Among 9 crystals that contain silicon, you look for a Young's modulus of 305.4 GPa, with a tolerance of 9.0 GPa. The calculations run one by one in the unnamed code with rVV10. The table below lists the volume per atom of each candidate, taken from earlier calculations.

| candidate | volume per atom (Å³) |
|---|---|
| ZnAl2SiAs4 (I-42m) | 23.175 |
| SnSiO4 (Cmmm) | 10.298 |
| Cr2SiGeS6 (R3) | 19.590 |
| SiP (C2/m) | 20.941 |
| SiSbTe3 (R-3) | 33.288 |
| Cr2SiGeTe6 (R3) | 28.714 |
| SiGeSn2O8 (Immm) | 10.774 |
| Al4Si4Te3S (Pm) | 26.511 |
| SiS2 (CdI2 type) | 18.658 |

Among crystals that contain silicon, those with a larger volume per atom mostly have a lower Young's modulus in earlier results, and this guides our choice. SiGeSn2O8 comes first, with a Young's modulus of 264.0 GPa. Too low, so you choose SnSiO4, whose volume per atom is smaller at 10.298 Å³. The calculation gives 300.5 GPa. That matches the target of 305.4 GPa, and the search ends after two runs.